# Search among films that contain tellurium for a target ionisation energy

Among 14 films that contain tellurium, one with an ionisation energy of 5.9 eV is sought. The tolerance is 0.1 eV. Candidates are calculated one after another with PBEsol in Quantum ESPRESSO.

The table shows the band gap for each candidate. These values were obtained in earlier calculations.

| candidate | crystal structure | film | band gap (eV) |
|---|---|---|---|
| Zn4Te2SeS(11-20) | P3m1 | 6.1 Å | 2.2 |
| NaLaTe2(10-10) | R-3m | 4.0 Å | 0.6 |
| YTeF(11-20) | R-3m | 6.1 Å | 1.1 |
| Zn2Cd2TeSe3(010) | Cm | 10.5 Å | 1.4 |
| Bi4Te3S3(010) | Cm | 4.2 Å | 1.3 |
| Pb4TeSeS2(100) | C2/m | 14.0 Å | 1.1 |
| MgTe(11-20) | wurtzite | 16.0 Å | 2.6 |
| Zn4HgTe5(11-20) | R3m | 8.7 Å | 1.4 |
| Ge3SnTe4(010) | Cm | 4.2 Å | 0.4 |
| HgCdTe2(100) | Pmn2_1 | 6.9 Å | 1.4 |
| MgZnHgTe3(11-20) | P3m1 | 4.5 Å | 2.0 |
| SnPbTeS(11-20) | R3m | 8.6 Å | 0.8 |
| CdHg2Te3(11-20) | P3m1 | 6.9 Å | 0.9 |
| Sn2Pb3Te3Se2(010) | Imm2 | 12.5 Å | 0.5 |

Within films that contain tellurium, the ionisation energy is mostly higher where the band gap is larger. This rule from earlier results directs the search.

A first calculation for Zn4HgTe5(11-20) yields an ionisation energy of 5.1 eV. Too low a value calls for a larger band gap. The next candidate is Zn4Te2SeS(11-20), at 2.2 eV. The result is 5.6 eV. This is below the target. The next crystal is MgTe(11-20), whose band gap of 2.6 eV is larger. It gives 5.9 eV. The target of 5.9 eV is reached within the tolerance. This crystal is the answer, found after three runs.